Aim: among 8 crystals of space group I4/mmm, find one with a longitudinal speed of sound of 4.718 km/s, within 0.070 km/s. Candidates are calculated one by one with PBEsol in the unnamed plane-wave code. Earlier calculations give the volume per atom of each candidate, as listed below.

| candidate | volume per atom (Å³) |
|---|---|
| Nb3Cu2 | 15.3 |
| V3Cu2 | 12.3 |
| Ga3InN4 | 10.3 |
| TaNb2 | 17.6 |
| Ta3Cu2 | 15.3 |
| MgHf4ZnI2N6 | 14.7 |
| Ba3In2O6 | 17.1 |
| La4InTe3 | 33.0 |

Earlier results for crystals of space group I4/mmm show that those with a larger volume per atom mostly have a lower longitudinal speed of sound. This guides the choice here, though the rule is drawn from crystals of space group I4/mmm only.

First candidate: V3Cu2. It gives 6.185 km/s. Above the target, so the search moves to a larger volume per atom. TaNb2, with 17.6 Å³, gives 4.686 km/s. This is the crystal that was looked for, so the search ends here.